The target is a mean nearest-neighbour distance of 2.234 Å ± 0.002 Å for BaSrZr2O6 (Amm2). The biaxial strain in the (001) plane is varied and each setting is evaluated with SevenNet-l3i5 in SevenNet. Calculations are available only at the following settings: 0, +1.5, +3 and +4.5 %.

The first setting, +4.5 %, yields 2.273 Å. The result so far is too high. Given that stretching a crystal usually moves its atoms apart, +3 % is chosen next and yields 2.260 Å. The linear estimate is 0.0 %. The nearest setting, 0 %, is calculated next and gives 2.234 Å. As this is within tolerance of the target value, no further runs are needed.

All runs described above are listed below in the order performed.

<table>
<tr><th>strain (%)</th><th>mean nearest-neighbour distance (Å)</th></tr>
<tr><td>4.5</td><td>2.273</td></tr>
<tr><td>3</td><td>2.260</td></tr>
<tr><td>0</td><td>2.234</td></tr>
</table>